**Selecting among films with (110) faces that contain platinum by maximum atomic spin moment**

The goal is a maximum atomic spin moment of 3.91 μB, within 0.10 μB, and the candidates are 11 films with (110) faces that contain platinum. Calculations with r2SCAN in the unnamed code are done for one candidate at a time. The structures used here come from an earlier relaxation with PBEsol. Previous calculations provide the density of states near the Fermi level for all candidates, summarised here.

```
candidate           crystal structure                    film  DOS within 0.2 eV of the Fermi level (states/eV per atom)
CoNiPtRu(110)                    P4mm                   7.4 Å                                                        1.1
FeCo2Pt(110)                     Pmmm                   8.4 Å                                                        0.8
MnCoNiPt(110)                       –  8 Å, Mn at the surface                                                        0.7
MnFeNiPt(110)                    P4mm                   5.7 Å                                                        0.6
Ni6PdPt(110)                        –  8 Å, Pt at the surface                                                        1.0
MnFeCo2Ni2Pt2(110)                  –  8 Å, Fe at the surface                                                        0.7
Zn4CoNiPt2(110)                     –  9 Å, Co at the surface                                                        0.3
Ni5Pd3Pt2(110)                      –  9 Å, Pt at the surface                                                        1.1
CoCuPt2(110)                     Pmmm                   8.6 Å                                                        0.7
MnCo2Ni2Pt2W(110)                   –   8 Å, W at the surface                                                        0.7
MnCo2Ni2CuPt2(110)                  –  8 Å, Cu at the surface                                                        0.7
```

Earlier results for films with (110) faces that contain platinum show that those with a higher density of states near the Fermi level mostly have a smaller maximum atomic spin moment. This guides the choice of candidates.

1. First, FeCo2Pt(110) is calculated, giving 3.12 μB.
2. The result is below the target. We therefore move to a crystal with a lower density of states near the Fermi level, namely MnFeNiPt(110) (0.6 states/eV per atom), which gives 4.11 μB.
3. That is too high. A candidate with a higher density of states near the Fermi level is needed, so MnCoNiPt(110) (0.7 states/eV per atom) comes next and gives 3.89 μB.

This crystal meets the requirement, and the search ends here.